# Search among crystals that contain titanium for a given effective hole mass

We search 9 crystals that contain titanium for an effective hole mass of 1.146 mₑ, within 0.010 mₑ. One candidate is calculated at a time, with HSE06 in VASP. Before these calculations, all structures had been relaxed with PBEsol. Earlier calculations provide the band gap for all candidates, as listed here.

| candidate | structure | band gap (eV) |
|---|---|---|
| TiCdN2 | I-42d | 2.81 |
| PbTiO3 | Amm2 | 3.04 |
| Ca3ZrTi2O9 | P-3m1 | 3.86 |
| CaTiO3 | Amm2 | 3.83 |
| CaTiN2 | I-42d | 3.82 |
| MgTiN2 | I-42d | 3.35 |
| Sr3ZrTi2O9 | P-3m1 | 3.73 |
| TiZnN2 | I-42d | 2.74 |
| Ba3ZrTi2O9 | P-3m1 | 3.66 |

Earlier results for crystals that contain titanium show that those with a larger band gap mostly have a larger effective hole mass. This guides the choice. First we calculate PbTiO3. The effective hole mass is 0.458 mₑ. Too low. We pick a candidate with a larger band gap, CaTiO3 (3.83 eV). The result is 1.220 mₑ. A straight line through the last two results points to a band gap of about 3.75 eV. So Sr3ZrTi2O9, with 3.73 eV, is next. This gives 1.137 mₑ. This is the crystal the search looked for.